The aim is to find the biaxial strain in the (001) plane at which the maximum zone-centre phonon frequency without LO shift of CdHgS2 (P-4m2) equals 282.0 cm⁻¹ to within 0.5 cm⁻¹. Calculations were performed with PBEsol in VASP 6.6.1. The computed settings are restricted to -2.25, -1.5, -0.75 and 0 %.

A first run was made at 0 %. It gives 279.0 cm⁻¹. An end setting was used first and its value is too low. Only one side is left to search, and -0.75 % comes next, with 282.1 cm⁻¹.

This meets the target within the tolerance, so the search terminates. An interpolation between the runs gives about -0.726 % as the setting for exactly 282.0 cm⁻¹.